## Following the minimum direct gap of Si3Ge (P3m1) as the thickness of a hydrogen-capped film with (11-20) faces changes, up to the target value

For Si3Ge (P3m1), where does the minimum direct gap hit 2.768 eV, to within 0.100 eV, as we vary the thickness of a hydrogen-capped film with (11-20) faces? We find out with PBE0@PBE in GPAW 26.7.0. The starting point is a set of structures relaxed with PBE, a different method from the one behind these results. What we have to work with is a fixed set of settings, namely 3.9, 7.8, 11.7 and 15.6 Å.

First we try 7.8 Å. That gives 3.416 eV. Too high, but one run alone doesn't show the direction, so we try 3.9 Å next and get 4.592 eV. We stepped the wrong way there. Going to 15.6 Å, on the opposite side, gives 2.423 eV. Now we know the target sits between 7.8 Å and 15.6 Å, so we try 11.7 Å, which lies between them, and get 2.818 eV. So we have hit the target of 2.768 eV within the tolerance, and it took four runs in total.